**Target transverse speed of sound within crystals of space group Cmmm**

The question is which of 11 crystals of space group Cmmm has a transverse speed of sound of 4.3 km/s, within 0.1 km/s. The transverse speed of sound is calculated for one candidate at a time with PET-OMat-S in UPET 0.3.1.

For each candidate, the mean atomic mass is known in advance:

| candidate | mean atomic mass (u) |
|---|---|
| Ta3ZnGa | 135.6 |
| HfTiC | 79.5 |
| Ag2Ir3Ru5 | 129.8 |
| AlNiCu2 | 53.2 |
| HfW | 181.2 |
| Al3Sn | 49.9 |
| CrW2O9 | 47.0 |
| TaMoO4 | 56.8 |
| YNi2Pt3 | 131.9 |
| MgNiF4 | 26.5 |
| TaV4FeO12 | 35.1 |

For crystals of space group Cmmm, the mean atomic mass and the transverse speed of sound tend to move in opposite directions. A higher mean atomic mass usually means a lower transverse speed of sound. The search uses this pattern.

First, CrW2O9 is calculated. It gives 4.1 km/s. A result that is too low calls for a lower mean atomic mass. The candidate TaV4FeO12 has 35.1 u. It yields 4.3 km/s. This is the crystal sought. The search stops after two runs.